Reaching a target volume per atom in Pb2SeS (P4/nmm) through the biaxial strain in the (001) plane

The task is to find the biaxial strain in the (001) plane that gives Pb2SeS (P4/nmm) a volume per atom of 27.54 Å³ within 0.05 Å³. Each run is a PBEsol calculation in Quantum ESPRESSO 7.5. The set of possible settings is fixed: -1, -0.5, 0, +0.5 and +1 %.

I started at 0 %, which gives 27.02 Å³. So far the value is too low. The next setting follows from the fact that stretching a crystal usually gives it more volume, which points to +0.5 %. Its result is 27.27 Å³. A straight line through the last two runs reaches the target at about +1.04 %. The nearest available setting is +1 %, which gives 27.52 Å³. That is within the tolerance, so the search stops here.